Finding the share of Ba replaced by Sr that gives Ba2CaMoO6 (Fm-3m) a chosen lattice parameter a

Which share of Ba replaced by Sr gives Ba2CaMoO6 (Fm-3m) a lattice parameter a of 8.293 Å, within 0.008 Å? This is found by calculation, with r2SCAN in GPAW. Calculations are limited to 0, 25, 50, 75 and 100 %.

Starting at 0 %, the value comes out at 8.404 Å. The first run used the setting at one end of the range, and its value was too high. Only settings on one side remain, so 25 % is next. It gives 8.366 Å. On a linear estimate the target lies at about 73 %. The nearest setting that can be used is 75 %. It gives 8.289 Å. This lies close enough to the target of 8.293 Å, and the search stops after three runs.